## Biaxial strain in the (010) plane and the band gap of Sr2MgB2O6 (C2/m)

The task is to find the biaxial strain in the (010) plane that brings the band gap of Sr2MgB2O6 (C2/m) to 4.308 eV. A deviation of up to 0.020 eV is accepted. We use WC in SIESTA. All structures were first relaxed with PBE. The calculations here used those structures. The available settings are -1.5, -0.75, 0, +0.75 and +1.5 %. No others can be used.

The search begins at 0 %, with a result of 4.476 eV.
This is too high. One run does not show which way to go. So a second run is made at +1.5 %. It gives 4.307 eV.
This is within the tolerance, and the search ends.